The question addressed was at what biaxial strain in the (0001) plane the minimum direct gap of Al5As3P2 (R3m) would be 2.215 eV, with a tolerance of 0.010 eV. It was answered by a series of PBE+D3(BJ) calculations in CP2K 2026.2. Only the settings -1, -0.5, 0, +0.5 and +1 % were accessible to the calculations.

A first calculation was carried out at 0 % and gave 2.165 eV. The result fell short of the target. With only one run, the direction of change was not yet known, so a further run was made at +1 %, which gave 2.053 eV. From a linear estimate based on the last two runs, the target was expected at about -0.45 %. The next run, at -0.5 %, gave 2.219 eV. This value satisfied the tolerance set for the target, and the search finished after three runs in total.